## Li3Ni3AgO8 (R-3m): pressure required for a given volume per atom

Objective: a volume per atom of 8.5 Å³ ± 0.1 Å³ for Li3Ni3AgO8 (R-3m), reached by adjusting the pressure. Method: PBEsol, run in VASP 6.6.1. The available settings are limited to 0, 5, 10 and 15 GPa, and no runs are possible in between.

A first run at 0 GPa gives a value of 9.3 Å³. The result so far is too high, and pressure lowers the volume per atom. On that basis the search continues with 5 GPa, which returns 8.9 Å³.

A straight line through the last two runs reaches the target at about 10.0 GPa. The nearest available setting, 10 GPa, gives 8.5 Å³. That meets the target of 8.5 Å³ within the set tolerance, so no further runs are needed.